To locate the strain along [001] under uniaxial stress that brings the band gap of PdPtSe4 (P2_1/c) to 0.99 eV (tolerance 0.01 eV), we carried out a series of HSEsol calculations with VASP 6.6.1. These calculations were performed on structures relaxed earlier with rev-vdW-DF2. Calculations are available only at the following settings: -2, -1, 0 and +1 %.

At 0 %, the calculation gives 0.76 eV.

As the result lies below the target and a single run does not indicate which way to proceed, we tried -2 %, which gives 0.98 eV. This agrees with the target of 0.99 eV within the tolerance, and the search ends after two runs.